## Density of Cd2SeS (P-4m2) as a function of share of Cd replaced by Zn

Which share of Cd replaced by Zn gives Cd2SeS (P-4m2) a density of 4.863 g/cm³, to within 0.020 g/cm³? Calculations with PBE in Quantum ESPRESSO are used to find out. Consider only 0, 25, 50, 75 and 100 %, since runs at any other setting are not possible here.

A first calculation at 25 % gives 4.941 g/cm³.

The first value lies above the target. A second run at 0 % is needed to find the direction, and it yields 4.992 g/cm³.

Wrong direction. We try 50 % instead, which gives 4.867 g/cm³.

The value is accepted. In total, three runs were made.